Target: a volume per atom of 33.30 Å³ ± 0.02 Å³ for PbTe (rock salt). The setting varied is strain along [001] under uniaxial stress, and each run is a PBEsol calculation in VASP 6.6.1. The available settings are limited to -1.5, -1, -0.5 and 0 %.

A first calculation at 0 % returns 33.44 Å³. It is known that stretching a crystal usually gives it more volume. As the value at this point was too high, -1 % was chosen next and returned 33.14 Å³. The last two runs, joined by a straight line, point to about -0.47 %. Taking the nearest available setting, -0.5 %, gives 33.29 Å³. This meets the target within the tolerance, and the search finished after three runs.

The table below lists every run described above, in the order in which they were carried out.

\begin{tabular}{lr}
\hline
strain (\%) & volume per atom (Å³) \\
\hline
0 & 33.44 \\
-1 & 33.14 \\
-0.5 & 33.29 \\
\hline
\end{tabular}